**Target volume per atom of Zr3CN (R3c) and the corresponding biaxial strain in the (0001) plane**

Calculations with PBEsol in VASP 6.6.1 were used to find the biaxial strain in the (0001) plane at which Zr3CN (R3c) attains a volume per atom of 15.111 Å³, within 0.040 Å³. Calculations can be performed only at the following settings: 0, +1, +2 and +3 %.

A first run was made at 0 % and gave 14.593 Å³. The result up to this point was too low. This, together with the fact that stretching a crystal usually gives it more volume, led to +1 % being calculated next, and 14.789 Å³ was obtained.

A straight line through the last two runs reaches the target at about +2.6 %. The nearest available setting, +3 %, gave 15.187 Å³. The results at +1 % and +3 % bracket the target. At +2 %, between them, 14.988 Å³ was obtained. The search ended without a suitable setting. The target of 15.111 Å³ lies between the results for the neighbouring settings +2 % and +3 %, but neither is within the tolerance. The closer of the two is +3 %, with 15.187 Å³, and a straight line between the two results reaches the target at about +2.6 %.